The task is to find the biaxial strain in the (10-10) plane at which SiC (wurtzite) has a strain normal to the plane of 0.353 %, within 0.030 %. Calculations with PBEsol, run in VASP, provide the answer. The available runs cover -1, -0.5, +0.5 and +1 % and nothing in between.

A first run at +1 % returns -0.320 %.

The value so far is too low. Since a crystal that is stretched in a plane usually gets thinner across it, the next setting to try is -0.5 %, which gives 0.168 %.

Treating the change between the last two runs as linear, we expect the target near -1.07 %. The run at -1 %, the nearest available, gives 0.342 %.

With the target reached within the tolerance, no further runs are needed. In total the search took three runs.